### Biaxial strain in the (11-20) plane needed for a given minimum direct gap in Zn2In2CdO6 (R3m)

Which biaxial strain in the (11-20) plane gives Zn2In2CdO6 (R3m) a minimum direct gap of 0.327 eV, within 0.007 eV? Runs with PBEsol in Quantum ESPRESSO settle it. The search is limited to -1.6, -0.8, 0, +0.8 and +1.6 %, as runs at other settings are not possible.

The first run, at 0 %, gives 0.383 eV. That is too high, and one run does not show which way to go. A second run at +1.6 % gives 0.270 eV. A linear estimate from the last two runs puts the target near +0.79 %. The closest setting, +0.8 %, gives 0.327 eV. That result is close enough to 0.327 eV. The search stops after three runs.